The mean nearest-neighbour distance of 16 crystals that contain palladium is not yet known. One with 2.7708 Å, within 0.0200 Å, is wanted. They are calculated one at a time with WC in GPAW. For all candidates the mean atomic mass is known in advance.

```
candidate        structure  mean atomic mass (u)
Zn3Pd                P-6m2                    76
ScPdAs        half-Heusler                    75
PdTe2            CdI2 type                   121
CaPd5               P6/mmm                    95
PdSe             rock salt                    93
Zr2NiPd             P4/mmm                    87
Ba2NaLiPd2H6         P-3m1                    44
PdPt2                P-3m1                   166
MgPd                  R-3m                    65
K2PdBr4             P4/mmm                    72
MnPd3           Cu3Au type                    94
Au3Pd                P-6m2                   174
Rb2PdBr6             Fm-3m                    84
Pd3Sn                Fm-3m                   109
ScPdP         half-Heusler                    61
Ni3Pd3Si2Ge            P-6                    69
```

In crystals that contain palladium, mean atomic mass and mean nearest-neighbour distance mostly rise together, according to earlier results. So a higher mean atomic mass points to a larger mean nearest-neighbour distance. This guides the choice. The first candidate is ScPdP. Its mean nearest-neighbour distance comes out at 2.5709 Å. This is below the target. A candidate with a higher mean atomic mass is needed, and CaPd5 (95 u) is chosen. It gives 2.7177 Å. A straight line through the last two results reaches the target at a mean atomic mass near 107 u. The closest candidate still left is Pd3Sn (109 u), which gives 2.7425 Å. By a straight line through the last two results, the target lies near a mean atomic mass of 125 u. PdTe2 comes closest among the rest (121 u) and gives 2.6981 Å. The rule of thumb fails for PdTe2, since the result moved away from the target. More than the mean atomic mass plays a role. The search goes on. Since the result falls short of the target, the next candidate has a higher mean atomic mass. This is PdPt2 (166 u), which gives 2.7594 Å. This is the crystal sought. The search took five runs.